SrS (rock salt): change in volume per atom against pressure

The task is to find the pressure for which the change in volume per atom of SrS (rock salt) equals -3.7 %, allowing 0.2 %. Runs are done with PBE in CP2K. The available settings are 1, 2, 3 and 4 GPa. No runs are possible between or beyond them.

The first calculation, at 3 GPa, comes out at -5.3 %.

Too low so far, and one run does not show which way to move. Second run at 1 GPa: -1.9 %.

Drawing a straight line through the last two points puts the target near 2.1 GPa. The closest setting on offer is 2 GPa. Result: -3.7 %.

Inside the tolerance, so search finished. Total: three runs.

The runs, tabulated in the order they were performed:

<table>
<tr><th>pressure (GPa)</th><th>change in volume (%)</th></tr>
<tr><td>3</td><td>-5.3</td></tr>
<tr><td>1</td><td>-1.9</td></tr>
<tr><td>2</td><td>-3.7</td></tr>
</table>